**Matching a target density within crystals that contain sulfur**

The question is which of 15 crystals that contain sulfur has a density of 5.543 g/cm³, within 0.200 g/cm³. The density is calculated with PET-OMAD-S in UPET 0.3.1, one candidate at a time. Already known for all of them, the mean atomic mass is shown in the following table.

```
candidate     structure  mean atomic mass (u)
AgBi2S3Cl        P2_1/m                 93.92
NaSbS3              R3c                 48.19
BeS         zinc blende                 20.54
YAg2PS4            C2/m                 57.98
Cd10Te8SeS           Pm                112.80
Al3CuTe2S3        P-62m                 55.10
MgCu3Se2S2         P3m1                 54.63
MgSc4ZnS8         F-43m                 37.57
Pb4TeSe2S          C2/m                143.30
ZnHgSeS             R3m                 94.25
SnPb2Te2S         P-3m1                136.73
Mg6Te3SeS2        P-62m                 55.98
Zn6Te4SeS          C222                 84.48
Sn3TeSe3S2           R3                 87.20
ZnCd3SeS3           R3m                 72.22
```

For crystals that contain sulfur, earlier calculations indicate that where the mean atomic mass is higher, the density is mostly higher as well. This trend steers the search.

The search opens with ZnHgSeS, for which the result is 6.592 g/cm³.

Since the result lies above the target, the next candidate should have a lower mean atomic mass. The crystal ZnCd3SeS3, with 72.22 u, gives 4.989 g/cm³.

By a linear estimate from the last two results, the target corresponds to a mean atomic mass near 79.83 u. The closest remaining candidate is Zn6Te4SeS (84.48 u), which yields 5.511 g/cm³.

This result lies within the tolerance, and the crystal is the one sought.